Question: which of 11 crystals of space group P6_3/mmc has an elastic constant C33 of 83 GPa, within 9 GPa? The elastic constant C33 is calculated for one candidate at a time with PBEsol in Quantum ESPRESSO 7.5. Earlier calculations give the following mean nearest-neighbour distance for the candidates.

```
candidate	mean nearest-neighbour distance (Å)
MgF2	1.92
KNbO2	2.25
MgBr2	2.58
LiBC	1.84
KNbS2	2.63
NaAuSe	2.77
LiTaSe2	2.61
MgI2	2.83
AlInO3	1.94
KTaO2	2.26
MgCl2	2.42
```

Guide for the search: in crystals of space group P6_3/mmc, earlier results pair a larger mean nearest-neighbour distance mostly with a lower elastic constant C33. First candidate: MgBr2, with an elastic constant C33 of 111 GPa. The result is too high. The next candidate is KNbS2, with a larger mean nearest-neighbour distance of 2.63 Å. It gives 167 GPa. KNbS2 does not follow the rule of thumb: its result is further from the target. Other factors besides the mean nearest-neighbour distance play a part. Since the value is above the target, MgI2 follows, with its larger mean nearest-neighbour distance of 2.83 Å. It gives 81 GPa. The target was 83 GPa, and this crystal meets it. Search stopped after three runs.